At what share of Ti replaced by Zr does the lattice parameter b of Ti2PTe2 (single layer) reach 6.4337 Å, to within 0.0100 Å? This is answered with a series of PET-OMAD-S calculations in UPET. The workflow supports runs at the following settings only: 0, 25, 50, 75 and 100 %.

We start at 50 %, which gives 6.4062 Å.

The result falls short of the target. To establish the direction, a further run is made at 75 %, returning 6.4646 Å. Between 50 % and 75 %, which are neighbours among the available settings, the result passes through 6.4337 Å without either run landing within the tolerance. The closest result is 6.4062 Å, from 50 %. Interpolating linearly gives an estimate of about 62 %.